### Identification of a crystal with the required ionisation energy among sheets that contain oxygen

Sought is the crystal among 9 sheets that contain oxygen with an ionisation energy of 5.31 eV, within 0.09 eV. The ionisation energy is calculated one candidate at a time with HSE06@PBE in GPAW. The crystal structures were relaxed with r2SCAN+rVV10 before these calculations. For each candidate, the band gap from previous calculations is shown in the table below.

```
candidate          form  band gap (eV)
MgH2O2     single layer            5.0
GeO            3 layers            2.0
SnPbO2     single layer            3.4
HfSnO3     single layer            4.7
NbSn2BiO6  single layer            3.9
CdH2O2         2 layers            3.6
B2O3           3 layers            6.9
SnPHO3         2 layers            4.6
Hg2MoO4    single layer            3.5
```

For sheets that contain oxygen, earlier calculations indicate that the ionisation energy is mostly higher where the band gap is larger. Candidates are selected with this in mind.

First, B2O3 is calculated. Its ionisation energy is 8.71 eV. The result is too high. SnPbO2, whose band gap is smaller at 3.4 eV, follows and gives 5.29 eV. The search among the crystals ends here, since this one fulfils the condition.